Calculations with PBE0 in PySCF were used to find, among 14 crystals that contain arsenic, one whose minimum direct gap is 0.509 eV, within 0.100 eV. One candidate was calculated at a time. The calculations were done on structures that had previously been relaxed with PBEsol. For each candidate, the mean atomic mass, which was known beforehand, is given in the following table.

```
candidate     structure  mean atomic mass (u)
Al3As2P            P3m1                    44
AlIn2SbAs2         P3m1                    88
Al2SbAs           P-4m2                    63
AlGa2InAs4         P3m1                    73
AlGa2As3           P3m1                    65
Ca2AsI             P3m1                    70
GaIn3As2P2         P3m1                    78
AlAs           wurtzite                    51
ZnSnAs2           P-4m2                    83
CaZn2As2          P-3m1                    64
Al2AsP               Cm                    40
BAs         zinc blende                    43
Al4AsP3           P-43m                    34
Ca3SbAs           Pm-3m                    63
```

Among crystals that contain arsenic, earlier results indicate that the minimum direct gap is mostly smaller where the mean atomic mass is higher. This served as a guide in the search.

1. First, Al2SbAs was calculated, with a result of 1.966 eV.
2. Too high a result was obtained, and the next candidate, ZnSnAs2, was picked for its higher mean atomic mass of 83 u. Its result is 1.042 eV.
3. The result exceeded the target, and AlIn2SbAs2, whose mean atomic mass was 88 u, was chosen for its higher mean atomic mass. It gave 0.517 eV.

The tolerance is met, so this is the crystal that was being looked for.